### Selecting among crystals that contain sulfur by minimum direct gap

Among 11 crystals that contain sulfur, the task is to find one with a minimum direct gap of 0.39 eV, within 0.09 eV. The minimum direct gap is calculated with WC in GPAW, one candidate at a time. Structural relaxation was done in advance with r2SCAN, and these calculations start from the relaxed structures. The known mean atomic mass of all candidates is listed below.

```
candidate          mean atomic mass (u)
Zn6Te4SeS (C222)                  84.48
Cd3TeS2 (Cmc2_1)                  88.16
ZnHgS2 (Cm)                       82.52
AgGaS2 (P3m1)                     60.43
Mg2Hg2Te3S (Pmm2)                108.08
AlPS4 (I-4)                       31.03
PbSO3 (P2_1/m)                    57.45
Zn3SeS2 (Cm)                      56.54
Pb4Te3S (C2/m)                   155.46
CdS (P6_3mc)                      72.23
GaAg2BiS4 (I-42m)                 77.84
```

Since earlier results for crystals that contain sulfur mostly pair a higher mean atomic mass with a smaller minimum direct gap, the mean atomic mass of each candidate serves as a guide to its minimum direct gap. The search begins with Zn6Te4SeS. Its minimum direct gap is 0.94 eV. Since the value is too high, the next choice is Mg2Hg2Te3S, with a higher mean atomic mass of 108.08 u. The result is 0.39 eV. This crystal meets the requirement, and the search ends here.